Calculations with SevenNet-0 in SevenNet were used to find the pressure that brings the mean nearest-neighbour distance of Mn3Si (Pm-3n) to 2.278 Å within 0.001 Å. The computed settings are restricted to 0, 2, 4, 6 and 8 GPa.

Starting at 8 GPa, the calculation gives 2.265 Å. The result is too low. The side of the next step is fixed by the fact that pressure usually brings the atoms closer together, and the run at 4 GPa gave 2.277 Å. This is within the tolerance, and the search ends after two runs.